The aim was to find which of 10 crystals that contain oxygen had a mean nearest-neighbour distance of 2.13 Å, within 0.02 Å. The mean nearest-neighbour distance was calculated with PBEsol in Quantum ESPRESSO for one candidate at a time. Values of the mean atomic mass, already known for every candidate, are given in the table below.

```
candidate   structure  mean atomic mass (u)
VAlO3            Pnma                 25.18
TiFeO3            R-3                 30.34
KScRu2O6        I-42m                 38.22
Mg2Zn5CdO8         P1                 38.49
V2CuO6            P-1                 29.05
Ti3AsO2         P-3m1                 41.75
TlTcO4         I4_1/a                 60.90
Sr2NbSnO6        I4/m                 48.29
CaH12I2O6        P321                 19.14
Li7NbO6            R3                 16.96
```

The choice of candidates was guided by earlier results for crystals that contain oxygen, in which the mean nearest-neighbour distance was mostly larger where the mean atomic mass was higher.

The first calculation, for V2CuO6, yielded 1.73 Å. Being too low, the result led to the choice of Sr2NbSnO6, a crystal with a higher mean atomic mass of 48.29 u, which yielded 2.13 Å. This crystal matched the target of 2.13 Å, and the search ended after two runs.